The runs below search for the biaxial strain in the (010) plane that gives LaSc3O6 (Imm2) an in-plane stress of 1.63 GPa, allowing 0.30 GPa either way. They were done with PBEsol in VASP. The settings covered by the runs are -1, -0.5, +0.5 and +1 %. No other settings can be checked with this data.

The first run, at +1 %, gives 3.25 GPa. So far the value is too high. It is known that more stretching needs more tensile stress. This points to +0.5 % as the next setting, and the run there gives 1.64 GPa. This meets the target of 1.63 GPa within the tolerance. The search took two runs in total.